The aim here is to find the strain along a shortest lattice vector under uniaxial stress at which MoTeS (single layer) has a band gap of 1.465 eV, within 0.009 eV. The calculations use HSE06@PBE in GPAW 26.7.0. For the structures, we relied on a prior relaxation with PBE. We only have calculations at -2, -1, 0, +1 and +2 %, so those are the settings to choose from.

At 0 %, the first result is 1.547 eV. That is too high, and one run doesn't show which way to go, so a second run follows at +2 %. It gives 1.393 eV. Drawing a straight line through the last two results puts the target near +1.1 %. The nearest setting we can use is +1 %, with a result of 1.469 eV. That counts as a match for the target, and the search ends here after three runs.